# Choosing the biaxial strain in the (111) plane to tune the mean nearest-neighbour distance of TiZnIr2 (Heusler)

At which biaxial strain in the (111) plane does the mean nearest-neighbour distance of TiZnIr2 (Heusler) reach 2.625 Å, within 0.003 Å? Calculations with PBE in the unnamed code answer this. Runs are available only at -2.4, -1.6, -0.8 and 0 %.

At 0 %, the starting value is 2.653 Å. With the value too high and given that stretching a crystal usually moves its atoms apart, the search continues at -0.8 %: 2.636 Å. From a straight line through the last two runs, the estimate is -1.32 %. The run at -1.6 %, nearest to it, gives 2.619 Å. Between the neighbouring settings -1.6 % and -0.8 % the result passes 2.625 Å, but neither lies within tolerance. The best available is -1.6 %, giving 2.619 Å. A linear estimate places the target at about -1.32 %.